## Data on TiSiC2 (R3m): biaxial strain in the (0001) plane and the resulting density

At which biaxial strain in the (0001) plane does the density of TiSiC2 (R3m) come to 3.49 g/cm³, within 0.01 g/cm³? Calculations with r2SCAN in GPAW 26.7.0 are used to answer this. Calculations are available only at the following settings: -0.75, 0, +0.75 and +1.5 %.

The first setting tried is 0 %, and the value there is 3.53 g/cm³. It is known that stretching a crystal usually lowers its density. With the current value too high, the next run therefore uses +1.5 % and returns 3.46 g/cm³. A straight line through the last two runs reaches the target at about +0.86 %. The nearest available setting is +0.75 %, which gives 3.49 g/cm³. This value is acceptable, being within the tolerance, and the search concludes with three runs in all.